The aim is to find, among 14 crystals of two elements, one with a density of 0.90 g/cm³ to within 0.20 g/cm³. Each candidate is calculated in turn with PBE in VASP 6.6.1. The following table gives the known mean atomic mass for all candidates.

```
candidate             mean atomic mass (u)
Ti3Al2 (P6/mmm)                         40
BiP2 (R-3m)                             90
Ru3B2 (P4/mmm)                          65
AlH6 (P4mm)                              5
ZrH (zinc blende)                       46
Sc2Mo (antifluorite)                    62
Na2Hg (antifluorite)                    82
Si3Br (Cmmm)                            41
SiC3 (R-3m)                             16
Si3Ge (Cu3Au type)                      39
LiY3 (P6/mmm)                           68
Li3Se2 (R-3m)                           36
Ge2Sn (F-43m)                           88
Ga2Cl (P4_2/nmc)                        58
```

Candidates are chosen using a trend seen in earlier results for crystals of two elements. Those with a higher mean atomic mass mostly show a higher density.

1. The calculation for ZrH, the first candidate, yields a density of 5.70 g/cm³.
2. Too high. The next choice is SiC3, whose mean atomic mass of 16 u is lower, and its result is 2.34 g/cm³.
3. This is too high, so the next candidate has a lower mean atomic mass: AlH6, with 5 u. It gives 0.59 g/cm³.

The search ends without a match. From the results so far and the rule that guided the search, the wanted crystal should have a mean atomic mass between 5 u and 16 u, but none of the untried candidates lies in that range. The closest result was that of AlH6, at 0.59 g/cm³.